For 13 films with (11-20) faces that contain nitrogen, the question is which one reaches a minimum direct gap of 0.53 eV within 0.05 eV. One candidate after another is calculated with PBE, using VASP.

Values of the mean nearest-neighbour distance, taken from earlier calculations, are shown for every candidate in the table.

```
candidate         crystal structure                    film  mean nearest-neighbour distance (Å)
MgZrN2(11-20)                  R-3m                   9.7 Å                                2.111
AlGaPN(11-20)                   R3m                   7.1 Å                                1.990
ScInN2(11-20)                  R-3m                   6.6 Å                                2.134
Al3GaPN3(11-20)                P3m1                   5.0 Å                                1.915
GaBPN(11-20)                    R3m                   9.6 Å                                1.733
SrMg2N2(11-20)                P-3m1                   3.6 Å                                2.112
GaInAsN(11-20)                 P3m1                   7.4 Å                                2.171
MgAl2N2(11-20)                 R-3m                   9.1 Å                                1.939
Al3In2N5(11-20)                   –  8 Å, In at the surface                                1.940
Al3Ga2N5(11-20)                   –  8 Å, Ga at the surface                                1.872
Ga2PN(11-20)                      –   8 Å, N at the surface                                2.041
InAlN2(11-20)                  P3m1                   6.7 Å                                1.915
Al5B5P2N8(11-20)                  –   7 Å, P at the surface                                1.653
```

Previous results show a trend within films with (11-20) faces that contain nitrogen: a larger mean nearest-neighbour distance mostly goes with a smaller minimum direct gap. The search uses this to choose.

Calculation begins with InAlN2(11-20), which gives 1.10 eV. Since the result exceeds the target, the next candidate is MgZrN2(11-20), with a larger mean nearest-neighbour distance of 2.111 Å. Its result is 1.50 eV. The rule of thumb fails for MgZrN2(11-20), whose result moved away from the target, indicating that the mean nearest-neighbour distance does not account for everything. More candidates follow. A larger mean nearest-neighbour distance is needed after this high result, and ScInN2(11-20), at 2.134 Å, is calculated next, giving 0.34 eV. Too low a result leads to SrMg2N2(11-20), a candidate with a smaller mean nearest-neighbour distance (2.112 Å). The calculation gives 0.49 eV. Since its value falls within the tolerance, this crystal is the one sought.